## The formation energy of crystals that contain calcium: a search for a set value

We search among 15 crystals that contain calcium for one with a formation energy of -1.109 eV/atom. A difference of 0.100 eV/atom is allowed. Each candidate is calculated in turn with r2SCAN in the unnamed plane-wave code.

Earlier calculations give the volume per atom of each candidate. The table below lists them.

```
candidate  structure  volume per atom (Å³)
CaMg3          Fm-3m                25.983
CaWS4         I4_1/a                24.410
Ba2SrCaO8       Immm                14.972
CaMg2       P6_3/mmc                28.265
Ca2PN3          Cmce                12.526
Ca6AuSiN2      Fm-3m                22.083
CaZr2PbO6     P4/mmm                14.132
Ca3ZnO         Pm-3m                22.165
CaLaTi2O6      Fm-3m                11.821
CaCdBiF       P4/nmm                22.770
CaPt5         P6/mmm                18.127
CaSiAs2        I-42d                24.144
CaCuAuSn2        P-1                22.794
Ca2ZnTe3      P6_322                30.020
BaCaTi2O6       P4mm                12.212
```

Earlier results hold a useful hint for crystals that contain calcium. Those with a larger volume per atom tend to have a higher formation energy. So the volume per atom guides the search. We start with CaZr2PbO6. The result is -3.032 eV/atom. The value is below the target. Next comes CaWS4, whose volume per atom is larger at 24.410 Å³. The result is -1.091 eV/atom. This is the crystal we want. It took two runs to find it.